I wanted to know at which strain along [110] under uniaxial stress the minimum direct gap of LaAlO3 (cubic perovskite) reaches 3.89 eV, within 0.02 eV. I answered this with calculations using r2SCAN+D3(BJ)-ATM+SOC in the unnamed plane-wave code. Only the settings 0, +1, +2 and +3 % are open to calculation here.

The first run, at 0 %, gives 4.09 eV. My first run used a setting at one end of the range, and its value came out too high. That leaves only the settings on one side, so I ran +2 % next. It gives 3.89 eV. The result meets the target of 3.89 eV within the tolerance, so the search ends after two runs.